Which biaxial strain in the (001) plane brings BaSe3 (P-42_1m) to the target mean nearest-neighbour distance?

Using r2SCAN in VASP 6.6.1, we look for the biaxial strain in the (001) plane at which BaSe3 (P-42_1m) has a mean nearest-neighbour distance of 2.646 Å, give or take 0.001 Å. The settings we can compute are limited to 0, +0.75, +1.5 and +2.25 %.

To begin with, we calculate at 0 % and get 2.630 Å. So far the result is too low. We know that stretching a crystal usually moves its atoms apart, and that points the search toward +1.5 %. The run with +1.5 % gave 2.640 Å. Drawing a straight line through the last two results puts the target at about +2.40 %. We run at +2.25 %, the closest setting available, and get 2.646 Å. With that, the result is within the tolerance and the search is done.